The hunt for a set formation energy among crystals of space group R3m that contain tellurium

Which of 11 crystals of space group R3m that contain tellurium has a formation energy of -0.21 eV/atom, within 0.02 eV/atom? Calculations with PBE+D3 in CP2K, one candidate at a time, can find out.

The table below lists the volume per atom of each candidate, taken from earlier calculations.

```
candidate   volume per atom (Å³)
Zn4CdTeS4                  22.27
CdHgTeSe                   32.19
GaInTeSe                   30.65
Zn5Hg2TeS6                 22.55
Ga2TeSe                    28.18
MgZn3HgTe5                 31.14
BiSb3Te6                   33.50
ZnHgTeSe                   29.05
BiSbTe2Se                  32.54
Sb2Te2S                    29.68
Cd5Hg2TeS6                 26.97
```

Earlier results for crystals of space group R3m that contain tellurium show that those with a larger volume per atom mostly have a higher formation energy as well, which helps guide the choice.

1. The first candidate is Sb2Te2S, and its formation energy comes out as -0.15 eV/atom.
2. Too high, then. Next is Ga2TeSe, whose volume per atom of 28.18 Å³ is smaller, and it yields -0.48 eV/atom.
3. By a linear estimate from the last two results, the target lies near a volume per atom of 29.41 Å³. The closest remaining candidate is ZnHgTeSe, at 29.05 Å³, which yields -0.35 eV/atom.

After three runs, the search ends without a match. Judging by the results so far and the rule that steered the search, the crystal being sought should have a volume per atom between 29.05 Å³ and 29.68 Å³, yet none of the untried candidates falls in that range. The nearest result came from Sb2Te2S, at -0.15 eV/atom.